Among 10 crystals that contain tellurium, the task is to find one with an effective electron mass of 0.090 mₑ, within 0.020 mₑ. The effective electron mass is calculated with PBE in CP2K, one candidate at a time. All calculations used structures that had been relaxed beforehand with PBEsol. Earlier calculations give the band gap of each candidate, as listed below.

```
candidate   structure  band gap (eV)
Cd5TeSe4        I-4m2          0.466
Y2TeO2         I4/mmm          1.058
MgCd2Te2Se       P3m1          0.638
Ca2TeO5          C2/c          2.495
BaTeO4         I4_1/a          2.796
Mg6TeSeS4          P3          2.693
Cd3Te2Se           Cm          0.629
Zn3TeO6            R3          1.111
MgZnCd2Te4        I-4          1.289
GePbTeS           R3m          0.397
```

Earlier results for crystals that contain tellurium show that those with a larger band gap mostly have a larger effective electron mass. This guides the choice of candidates.

First, Cd5TeSe4 is calculated, giving 0.053 mₑ. This is too low, so the next candidate has a larger band gap: Cd3Te2Se, whose band gap is 0.629 eV. It gives 0.060 mₑ. From the last two results, a straight line reaches the target at a band gap of roughly 1.328 eV. The remaining candidate closest to this is MgZnCd2Te4, at 1.289 eV, and it gives 0.097 mₑ. This is the crystal the search was looking for.